**Searching crystals of space group P3m1 for a specified lattice parameter a**

The task is to find which of 11 crystals of space group P3m1 has a lattice parameter a of 4.32 Å, within 0.04 Å. The lattice parameter a is calculated for one candidate at a time with PBE+D4 in CP2K.

Known values of the mean atomic mass are available for all candidates and are given in the following table.

| candidate | mean atomic mass (u) |
|---|---|
| Al2InAs3 | 66 |
| Al2GaAs3 | 58 |
| Ga2AsP | 61 |
| Zn5HgTe4Se2 | 100 |
| GaBPN | 31 |
| GaIn2P3 | 65 |
| GaBAsN | 42 |
| GaIn2Sb3 | 111 |
| GaIn2As3 | 87 |
| GaBSbN | 54 |
| Cd2PCl | 73 |

Earlier results for crystals of space group P3m1 show that those with a higher mean atomic mass mostly have a larger lattice parameter a. This guides the choice of candidates. Al2GaAs3 is calculated first. Its lattice parameter a is 4.01 Å. As the result lies below the target, Cd2PCl is chosen next for its higher mean atomic mass of 73 u. It yields 4.34 Å. This lies within the tolerance, which identifies this crystal as the one sought.